It is to be determined at which biaxial strain in the (0001) plane a mean nearest-neighbour distance of 1.887 Å ± 0.002 Å is obtained for Li2TaAsO6 (R3). PET-OMat-S calculations are run in UPET 0.3.1 for this. Only the settings -1.2, 0, +1.2 and +2.4 % can be used for the runs.

The first run is made at 0 %, and 1.898 Å is obtained. Because stretching a crystal usually moves its atoms apart, a value that is too high indicates on which side the next setting should lie. The setting -1.2 % was taken and yielded 1.888 Å. Since the tolerance is satisfied, the search stops at this point, after two runs.